### Biaxial strain in the (001) plane as a control on the volume per atom of ScAlInN3 (I4mm)

This exercise finds the biaxial strain in the (001) plane giving ScAlInN3 (I4mm) a volume per atom of 10.95 Å³, within 0.01 Å³. All runs are PBEsol calculations in VASP. The calculations can be set up for the following settings and no others: 0, +0.5, +1 and +1.5 %.

The search begins at 0 %, with a result of 10.88 Å³. The value so far is too low. Since stretching a crystal usually gives it more volume, the next run uses +0.5 %. It gives 10.95 Å³. This falls within the tolerance. The search is complete after two runs.